Determination of the pressure at which Ga2TeSe (P-6m2) reaches a specified lattice parameter a

The question addressed here is what pressure gives Ga2TeSe (P-6m2) a lattice parameter a of 3.7363 Å, within 0.0100 Å. It is answered by a sequence of MACE-MPA-0+D3(BJ) calculations in MACE. Calculations are available only at the following settings: 0, 2, 4 and 8 GPa.

A first calculation at 0 GPa returns 3.9256 Å. So far the result is too high. It is known that pressure usually shortens the lattice parameters. The search therefore moves to 4 GPa, which yields 3.8218 Å. From the last two runs, a linear estimate puts the target at about 7.3 GPa. Of the settings available, 8 GPa lies closest, and there the result is 3.7297 Å. This lies within the tolerance around the target of 3.7363 Å, and the search ends after three runs.